## Adjusting pressure to reach a set lattice parameter a for Si3SnO8 (C2/m)

Runs with PBEsol in VASP are used to locate the pressure at which the lattice parameter a of Si3SnO8 (C2/m) equals 8.454 Å, within 0.006 Å. The calculations can be done at 0, 3, 6 and 9 GPa and at no other settings.

The first calculation, at 6 GPa, yields 8.493 Å.

The value is too high. Pressure usually shortens the lattice parameters, so the search moves to 9 GPa, which gives 8.453 Å. The target was 8.454 Å, and this result is within tolerance. Done.